## Finding the pressure at which AuSbPBr (P3m1) reaches a target volume per atom

At which pressure does the volume per atom of AuSbPBr (P3m1) reach 25.9 Å³, within 0.1 Å³? We answer this with r2SCAN+D4 calculations in VASP 6.6.1. We can only run the calculation at 0, 0.5, 1 and 2 GPa. No other settings are available.

The first run, at 1 GPa, gives 25.3 Å³. From physics we know that pressure lowers the volume per atom. The current value is too low, so we move to 0.5 GPa. The result is 25.5 Å³.

A straight line through the last two runs reaches the target at about -0.50 GPa. The nearest available setting is 0 GPa. It gives 25.8 Å³. This is close enough to 25.9 Å³. The search ends after three runs.